The question is which strain along [001] under uniaxial stress brings the mean nearest-neighbour distance of GaFe3 (Cu3Au type) to 2.580 Å, within 0.001 Å. It is answered with PBE in the unnamed plane-wave code. The data set covers -2.4, -1.6, -0.8 and 0 % and no other settings.

First run: at 0 %, 2.585 Å.

The last value was too high. It is known that stretching a crystal usually moves its atoms apart. The next run therefore uses -0.8 %, and the result is 2.580 Å. This matches the target of 2.580 Å within the tolerance. The search stops after two runs.